## The biaxial strain in the (0001) plane at which Nb6WC2N5 (P3m1) reaches a target volume per atom

We ask at which biaxial strain in the (0001) plane the volume per atom of Nb6WC2N5 (P3m1) reaches 10.72 Å³ within 0.01 Å³, and answer this with PBEsol calculations in VASP 6.6.1. We compute this quantity only at 0, +0.5, +1 and +1.5 %.

The first run, at +1.5 %, gives 10.98 Å³.

With the current value too high, we turn to +0.5 %, because stretching a crystal usually gives it more volume. This run yields 10.80 Å³.

The straight line through the two most recent points crosses the target at roughly +0.06 %. Running at 0 %, as close as the settings allow, gives 10.72 Å³.

This result lies within the tolerance, and the search ends.